## Finding the biaxial strain in the (111) plane that gives Ga8AsP7 (F-43m) the wanted band gap

At which biaxial strain in the (111) plane does the band gap of Ga8AsP7 (F-43m) come to 0.96 eV, within 0.03 eV? Calculations with PBE in VASP answer this. For this exercise, the available settings are limited to 0, +0.75, +1.5 and +2.25 %.

A first calculation at 0 % yields 1.33 eV. Since the starting setting was an extreme one and its result came out too high, the search can only move in one direction. Trying +1.5 % gives 1.05 eV. The last two runs, joined by a straight line, point to about +1.98 %. At +2.25 %, the nearest setting available, the result is 0.91 eV. Since 0.96 eV lies between the results for the adjacent settings +1.5 % and +2.25 %, and neither is within the tolerance, no available setting fits. The best we can report is +2.25 %, giving 0.91 eV. Linear interpolation between the two suggests about +1.98 %.

In the table that follows, the runs described above are given in the same order as they were run.

| strain (%) | band gap (eV) |
|---|---|
| 0 | 1.33 |
| 1.5 | 1.05 |
| 2.25 | 0.91 |